**Candidate search for a specified volume per atom among crystals that contain nickel**

This search looked for a crystal among 13 crystals that contain nickel whose volume per atom was 13.010 Å³ to within 0.200 Å³. Each candidate was calculated separately with LDA in CP2K 2026.2.

For each candidate, the mean atomic mass was known beforehand:

```
candidate,structure,mean atomic mass (u)
NiAg2,I4/mmm,91.48
LaNi2Cu3,Cmmm,74.49
Ni3Cu3Sn2,Pmm2,75.52
Ni3Pb2O2,R-3m,88.93
NiGe,NiAs type,65.66
ZnNi2O4,I4_1/a,35.25
Mg2Co3Ni3C2,P4mm,42.55
CoNi3Si8,R-3m,38.31
NiCu2Ag3Sn2,Pmm2,93.35
NiP2O6,P-31m,24.07
Ga3Ni2,P-3m1,65.31
AlNiF5,Immm,25.81
Ni3Si2Ge,Pmm2,50.81
```

Among crystals that contain nickel, a higher mean atomic mass had mostly gone with a larger volume per atom in earlier results, and the choice was guided by this.

NiCu2Ag3Sn2 was calculated first and gave 15.462 Å³. To bring the value down toward the target, NiGe was taken next for its lower mean atomic mass of 65.66 u. The result was 13.174 Å³. This crystal was within the tolerance of the target, and the search ended after two runs.